The task is to find, among 12 crystals of 5 elements, one with a band gap of 3.50 eV, to within 0.10 eV. Each candidate needs its own PBE calculation in VASP 6.6.1. The table gives the mean atomic mass, already known, for every candidate.

<table>
<tr><th>candidate</th><th>structure</th><th>mean atomic mass (u)</th></tr>
<tr><td>SrMnFeAsO6</td><td>R3</td><td>37</td></tr>
<tr><td>Ga4Au4TeSe6S</td><td>Amm2</td><td>106</td></tr>
<tr><td>Ba2Mg3ZrHfCo2</td><td>Pm</td><td>82</td></tr>
<tr><td>Al4Ga4Si3GeO20</td><td>P1</td><td>27</td></tr>
<tr><td>AlGa3SbAs2P</td><td>Pm</td><td>67</td></tr>
<tr><td>Sr4TaNbAl2O12</td><td>I4/mmm</td><td>44</td></tr>
<tr><td>BaSrHfTiO6</td><td>I-4</td><td>55</td></tr>
<tr><td>BaSrHfPbO6</td><td>F-43m</td><td>71</td></tr>
<tr><td>ZrHfSi2N4O2</td><td>P1</td><td>41</td></tr>
<tr><td>ZrHfTiNbO8</td><td>P2</td><td>45</td></tr>
<tr><td>Zn4SiGe2SnN8</td><td>P1</td><td>42</td></tr>
<tr><td>Ga4Ag4TeSeS6</td><td>P1</td><td>69</td></tr>
</table>

The choice follows a trend from earlier results for crystals of 5 elements. Where the mean atomic mass is higher, the band gap is mostly smaller.

For Ga4Ag4TeSeS6, the first candidate, you obtain 0.68 eV. That is too low, so the next candidate has a lower mean atomic mass: Al4Ga4Si3GeO20, with 27 u. It gives 3.52 eV. That matches the target of 3.50 eV, and the search ends after two runs.